**Which of the films with (0001) faces has the wanted ionisation energy**

Among 11 films with (0001) faces, we look for an ionisation energy of 8.09 eV, within 0.20 eV. Calculations with HSE06@PBE in GPAW handle one candidate at a time. The geometries used here were relaxed in advance with r2SCAN. Earlier calculations already give the band gap of each candidate. The table below lists them.

| candidate | crystal structure | film | band gap (eV) |
|---|---|---|---|
| In2O3(0001) | R-3c | 9.7 Å | 2.798 |
| Si2Ge2Br(0001) | – | 13 Å, H-capped, Br at the surface | 1.072 |
| Lu2S3(0001) | R-3c | 9.0 Å | 3.587 |
| LaOF(0001) | R-3m | 13.4 Å | 5.923 |
| Na3Sb(0001) | P6_3/mmc | 19.1 Å | 1.052 |
| LaCl3(0001) | P6_3/m | 8.7 Å | 6.548 |
| GeO2(0001) | P3_221 | 5.7 Å | 3.954 |
| ZnSnO3(0001) | R-3 | 9.4 Å | 3.860 |
| Si3N4(0001) | P6_3/m | 5.9 Å | 3.735 |
| SnO2(0001) | P3_221 | 10.4 Å | 3.446 |
| Si2Ge2H(0001) | – | 13 Å, H-capped, H at the surface | 1.291 |

Earlier results for films with (0001) faces show a pattern. Those with a larger band gap mostly have a higher ionisation energy. That helps steer the search.

1. First up is Lu2S3(0001), with a result of 7.81 eV.
2. This is below the target. A candidate with a larger band gap should help, and ZnSnO3(0001) has one, at 3.860 eV. Its result is 8.19 eV.

That makes this crystal the answer. It took two runs to find it.